Using PBE in VASP, we look for the biaxial strain in the (0001) plane that brings the minimum direct gap of MgZnSeS (P3m1) to 1.62 eV, within 0.01 eV. We're limited here, because the only settings available for a run are -1.5, 0, +1.5 and +3 %.

Beginning at 0 %, the result is 1.66 eV.

We're too high, and we need a second point to see the trend, so we run at +1.5 %. The result is 1.62 eV.

That meets the target. At +1.5 % we have 1.62 eV, and it took two runs to get there.